# Screening crystals that contain aluminium for a target effective hole mass

The target was an effective hole mass of 0.80 mₑ, within 0.06 mₑ. The candidates were 13 crystals that contain aluminium. I calculated one at a time, with WC in FLEUR MaX-R8.1. I didn't relax the structures with the method used here. They had been relaxed with r2SCAN beforehand. The table lists the band gap of every candidate. These values come from earlier calculations.

| candidate | structure | band gap (eV) |
|---|---|---|
| LaScAl2O6 | P-3m1 | 3.51 |
| AlAuS2 | P6_3/mmc | 1.46 |
| ZnAlSbTe | R3m | 1.03 |
| LaLuAl2O6 | P-3m1 | 3.24 |
| LaYAl2O6 | P-3m1 | 3.44 |
| AlP | wurtzite | 1.84 |
| AlIn2N3 | Immm | 0.90 |
| Sr2AlSbO6 | Fm-3m | 2.28 |
| LiAlS2 | P6_3/mmc | 1.91 |
| Sc2AlN3 | Immm | 0.41 |
| TiAl2Ru | F-43m | 0.46 |
| LaAl2BiO6 | P-3m1 | 2.15 |
| BeAl2C2 | P-3m1 | 1.04 |

Earlier results help here. For crystals that contain aluminium, those with a larger band gap mostly show a larger effective hole mass. So the band gap guides the search.

1. The first run was for LaScAl2O6. It gave an effective hole mass of 1.68 mₑ.
2. The result was above the target. So I went to a smaller band gap and chose LiAlS2 (1.91 eV). That gave 0.79 mₑ.

That matches 0.80 mₑ within the tolerance. This is the one. It took two runs.